# Finding the biaxial strain in the (0001) plane that gives TiAl (WC type) a chosen maximum zone-centre phonon frequency without LO shift

The biaxial strain in the (0001) plane is varied until the maximum zone-centre phonon frequency without LO shift of TiAl (WC type), calculated with MACE-MPA-0 in MACE, lies within 0.9 cm⁻¹ of 219.6 cm⁻¹. Calculations are available only at -3, -2, -1 and 0 %.

At 0 %, the first run gives 215.3 cm⁻¹.
Too low at the end of the range: the first run leaves only one side to search. Running −2 % next gives 226.0 cm⁻¹.
By a straight line through the last two points the target lies at about −0.8 %. The run at −1 %, nearest to it, gives 219.9 cm⁻¹.
This meets the target of 219.6 cm⁻¹ within the tolerance after three runs.

Below, each run appears in the order in which it was made.

| strain (%) | max. phonon at Γ, no LO shift (cm⁻¹) |
|---|---|
| 0 | 215.3 |
| −2 | 226.0 |
| −1 | 219.9 |